Searching crystals of space group F-43m for a crystal with a target elastic constant C12

The task was to identify, among 10 crystals of space group F-43m, a crystal with an elastic constant C12 of 119 GPa ± 4 GPa. I calculated candidates one by one using MACE-MPA-0 in MACE 0.3.16.

The table below gives the formation energy of each candidate, taken from earlier calculations.

\begin{tabular}{lr}
\hline
candidate & formation energy (eV/atom) \\
\hline
LiInAgPd & -0.397 \\
Au2PdSn & -0.192 \\
Fe2PtSi & -0.253 \\
Sc4ZnCdO8 & -3.014 \\
InCu2Ag & 0.085 \\
InNi2Cu & 0.006 \\
BaSrHfTaO6 & -3.248 \\
FeNi2Rh & 0.055 \\
Mg4SiGeO8 & -2.685 \\
HfTaZnRe & -0.170 \\
\hline
\end{tabular}

To choose among the candidates, I rely on earlier results for crystals of space group F-43m, which show that those with a higher formation energy mostly have a higher elastic constant C12.

I started with FeNi2Rh and obtained 215 GPa. To bring the value down, I picked Sc4ZnCdO8, with a lower formation energy (−3.014 eV/atom), and got 118 GPa. With this result inside the tolerance, I have found the crystal, after two runs.